The aim is to identify, from 9 crystals of space group C2/m, a crystal whose effective hole mass equals 3.444 mₑ with a tolerance of 0.100 mₑ. Candidates are calculated one after another with LAK in VASP. The calculations employ structures relaxed in advance with PBEsol. The table below gives the band gap of each candidate, taken from previous calculations.

| candidate | band gap (eV) |
|---|---|
| Pb2OF5 | 1.213 |
| CrH12IN4Cl2 | 3.079 |
| V2CdO6 | 2.998 |
| MgV2O6 | 2.965 |
| CdPb5Te6 | 0.543 |
| CdPb5S6 | 1.395 |
| Si3Ge2 | 0.955 |
| Hf2Ti3O10 | 2.012 |
| Mn3Se2S | 1.578 |

The choice of candidates is guided by the observation, from earlier results for crystals of space group C2/m, that a larger band gap tends to coincide with a larger effective hole mass.

We begin with CdPb5S6, for which the effective hole mass is 0.428 mₑ. Since the result lies below the target, the next candidate should have a larger band gap. The choice is CrH12IN4Cl2 (3.079 eV), giving 3.383 mₑ. Agreement with 3.444 mₑ is achieved within the tolerance, identifying this crystal as the one sought.